We looked for the pressure at which the density of Si4Ge2SnC3 (R3m) comes to 4.672 g/cm³, allowing a tolerance of 0.008 g/cm³. Each run used PBEsol in VASP. Calculations are available only at the following settings: 0, 1.5, 3 and 4.5 GPa.

At 1.5 GPa, the starting point, the result is 4.558 g/cm³. The value so far is too low. Since pressure raises the density, the next setting to try is 3 GPa, which gives 4.615 g/cm³. From the last two runs, a linear estimate places the target at about 4.5 GPa. At 4.5 GPa, the closest available setting, the result is 4.670 g/cm³. This is within the tolerance of the target, so the search stops here after three runs.

The runs described in this entry are summarised below, in the order in which they were run.

| pressure (GPa) | density (g/cm³) |
|---|---|
| 1.5 | 4.558 |
| 3 | 4.615 |
| 4.5 | 4.670 |